I looked for the biaxial strain in the (0001) plane that brings the minimum direct gap of Mg2Zn3Hg3S8 (P3m1) to 1.288 eV, within 0.004 eV, using GLLB-SC in GPAW. Structural relaxation was done separately, with PBE, before any of these values were calculated. Runs are limited to -2, -1, 0, +1 and +2 %, and no other settings are available.

First run: +1 %, giving 1.279 eV. Too low. With only one point it isn't clear which way to move, so I tried 0 % next and got 1.250 eV. That went the wrong way, so the next setting is +2 %, on the opposite side. It comes out at 1.289 eV. That's within the tolerance, so the search is done. Interpolated between the runs, the setting for exactly 1.288 eV is about +1.90 %.